The goal is an electron affinity of 1.241 eV, within 0.030 eV, for AlN (rock salt). The setting to adjust is the thickness of a film with (001) faces, and each run uses r2SCAN in VASP 6.6.1. Keep in mind that calculations are possible at 4, 6.1, 8.1 and 10.1 Å only.

The first run, at 10.1 Å, gives 1.053 eV. Since the starting setting was an extreme one and its result came out too low, the search can only move in one direction. Trying 8.1 Å gives 1.117 eV.

Continuing in the same direction, a run at 6.1 Å yields 1.256 eV. Since this is within the tolerance, no further runs are needed. In total the search took three runs.